### Locating a chosen estimated Vickers hardness among crystals of three elements

Calculations with MACE-MPA-0, carried out in MACE 0.3.16 for one candidate after another, are used to find which of 11 crystals of three elements has an estimated Vickers hardness of 4.18 GPa within 0.20 GPa. Values of the bulk modulus, known from earlier calculations, are available for all candidates and are gathered below.

```
candidate  structure  bulk modulus (GPa)
Si9GeSn2        P31m                76.3
Al3SbAs2        Imm2                68.0
Ga2PN         Pmn2_1                64.6
Si5SnC6         P3m1               196.2
Ga3In2N5         R3m               125.6
Ga4Sb3As       P-43m                49.6
Al5As4P        I-4m2                87.0
AlIn2As3       I-4m2                58.7
GaIn6P7           R3                69.8
Al2SbAs          R3m                60.5
Ga5Sb4As        Imm2                49.1
```

Earlier results for crystals of three elements show that those with a higher bulk modulus mostly have a higher estimated Vickers hardness. This trend guides the choice of candidates. The search starts with Ga2PN. Its estimated Vickers hardness is 5.45 GPa. With the last value too high, Ga4Sb3As is taken next, as its bulk modulus (49.6 GPa) is lower. The calculation yields 3.97 GPa. With the last value too low, AlIn2As3 is taken next, as its bulk modulus (58.7 GPa) is higher. The calculation yields 3.62 GPa. The result for AlIn2As3 moved away from the target, against the rule of thumb, so the bulk modulus is evidently not all that counts. The search therefore continues. Since the value falls short of the target, the search moves to Al2SbAs, whose bulk modulus of 60.5 GPa is higher. Its result is 4.19 GPa. With this result inside the tolerance, the search among the crystals stops here.